Finding the pressure that gives TiB2 (P6/mmm) a desired volume per atom

The question addressed here is at which pressure the volume per atom of TiB2 (P6/mmm) reaches 8.134 Å³, within 0.020 Å³, and it is answered by PBEsol calculations in Quantum ESPRESSO 7.5. Calculations are available only at 0, 4, 8, 12 and 16 GPa, so the answer can be given only in terms of these settings.

At 4 GPa, the initial run produces 8.253 Å³. The value obtained so far is too high, and since pressure lowers the volume per atom, the next run was placed at 12 GPa, which gave 8.031 Å³.

Drawing a straight line through the two most recent runs places the target at roughly 8.3 GPa, so the next run is made at the nearest available setting, 8 GPa, and gives 8.138 Å³. This lies within the tolerance of the target, and the search therefore ends here.